### Which pressure gives Ge5Te3Se2 (R-3m) the wanted volume per atom

The target was a volume per atom of 23.424 Å³ for Ge5Te3Se2 (R-3m), within 0.040 Å³, reached by varying the pressure. The calculations used PBEsol in VASP. Runs were possible only at 0, 0.5, 1, 1.5 and 2 GPa.

Run 1 was made at 0.5 GPa and gave 23.797 Å³.

It is known that pressure lowers the volume per atom. Because the current value was too high, 1.5 GPa was chosen next. It gave 23.431 Å³. This was within the tolerance, and the search for 23.424 Å³ ended after two runs.